Problem: find the strain along [11-20] under uniaxial stress for which the density of Ga2TeSe (P3m1) is 5.308 g/cm³, within 0.004 g/cm³. Method: calculations with PBE+D3(BJ), carried out in GPAW. Runs are possible at -1.6, -0.8, 0, +0.8 and +1.6 % and at no other setting.

The search begins with a run at 0 %, which gives 5.283 g/cm³. The value so far is too low. Since stretching a crystal usually lowers its density, the next setting to try is -1.6 %, which gives 5.330 g/cm³. A linear estimate based on the last two runs gives about -0.85 %. Running at the nearest setting, -0.8 %, yields 5.306 g/cm³. This meets the target of 5.308 g/cm³ within the tolerance, and the search ends.